Films with (0001) faces that contain nickel: screening by surface energy

The question here is which of the 11 films with (0001) faces that contain nickel comes to a surface energy of 2.226 J/m², to within 0.050 J/m². Calculations are done one candidate at a time, with PBEsol in Quantum ESPRESSO. For each candidate, the mean nearest-neighbour distance is already known from earlier calculations and is given here.

```
candidate       crystal structure    film  mean nearest-neighbour distance (Å)
CoNi2(0001)                 P-3m1  18.0 Å                                2.432
Ni3Sn(0001)              P6_3/mmc  10.5 Å                                2.514
MnFe2Ni9(0001)              P-3m1   6.1 Å                                2.448
Al2Ni9Ge(0001)              P-3m1  18.3 Å                                2.463
NiPt2(0001)             CdI2 type   6.5 Å                                2.572
Fe3Ni2(0001)                 R-3m   8.1 Å                                2.320
TiNiO3(0001)                  R-3  18.1 Å                                1.890
Ni(0001)                      hcp   8.0 Å                                2.433
In3Ni2(0001)                P-3m1  15.8 Å                                2.621
Fe2Ni(0001)             CdI2 type  12.1 Å                                2.372
TiNi3(0001)              P6_3/mmc  18.5 Å                                2.458
```

Among films with (0001) faces that contain nickel, a larger mean nearest-neighbour distance has mostly gone with a lower surface energy in earlier results. The search used this as a guide.

Starting with In3Ni2(0001), the calculated surface energy is 1.227 J/m².

Too low. Moving to a smaller mean nearest-neighbour distance, the search takes Fe3Ni2(0001), at 2.320 Å, which returns 2.595 J/m².

Draw a straight line through the last two results. It reaches the target near a mean nearest-neighbour distance of 2.401 Å. The closest remaining candidate is Fe2Ni(0001) (2.372 Å), and it gives 2.572 J/m².

Too high. Moving to a larger mean nearest-neighbour distance, the search takes Ni3Sn(0001), at 2.514 Å, which returns 1.673 J/m².

On a linear estimate the target corresponds to a mean nearest-neighbour distance of about 2.427 Å. Among those left, CoNi2(0001) lies closest with 2.432 Å. Its result is 2.232 J/m².

The result lies within the tolerance, which makes this the crystal being looked for.